Which of 9 crystals that contain copper has an effective electron mass of 0.26 mₑ, within 0.02 mₑ? To find out, I calculated the effective electron mass with AM05 in SIESTA for one candidate after another. The table below lists the minimum direct gap of each candidate, taken from earlier calculations.

| candidate | structure | minimum direct gap (eV) |
|---|---|---|
| Cu3AgO2 | R-3m | 0.8 |
| NaLi2CuO2 | I4mm | 2.9 |
| AlCd2CuTe4 | I-42m | 0.9 |
| CuAgCl2 | P3m1 | 0.7 |
| AlIn2Cu3O6 | C2/m | 1.2 |
| NaCu2Br3 | Cmcm | 1.9 |
| SrCu2S2 | I4/mmm | 1.0 |
| SrLuCuS3 | Cmcm | 1.4 |
| RbLi2CuO2 | I4mm | 3.0 |

For crystals that contain copper, the earlier data suggest a pattern: the minimum direct gap and the effective electron mass mostly rise together. So when I needed a larger effective electron mass, I looked at candidates with a larger minimum direct gap. The search began with AlIn2Cu3O6, which gave an effective electron mass of 0.47 mₑ. Too high. I picked CuAgCl2 next, with a smaller minimum direct gap of 0.7 eV, and obtained 0.26 mₑ. With this result within the tolerance, the search is over after two runs, and this is the crystal I was after.